At which biaxial strain in the (0001) plane does the phonon-limited hole mobility at 300 K normal to the strained plane of CaAlSiH (P3m1) come to 220 cm²/(V s), within 1 cm²/(V s)? This is found out here by a series of calculations with PBEsol, carried out in Quantum ESPRESSO 7.5. For the mobility, the bands were fitted to HSE06 in VASP, and the electron–phonon couplings come from a GGA in Quantum ESPRESSO. Runs are restricted to a fixed set of settings, namely -3, -2, -1 and 0 %.

A value of 241 cm²/(V s) is found in the first run, which is made at 0 %. A value that is too high was found at the first setting, which lies at the edge of the available range. All remaining candidates are on one side of it. −2 % is therefore chosen, and the result is 235 cm²/(V s).

Since the last step was in the right direction but too short, the next run is made at −3 %, further along. It gives 220 cm²/(V s). The required accuracy has been reached, and the search is finished with three runs.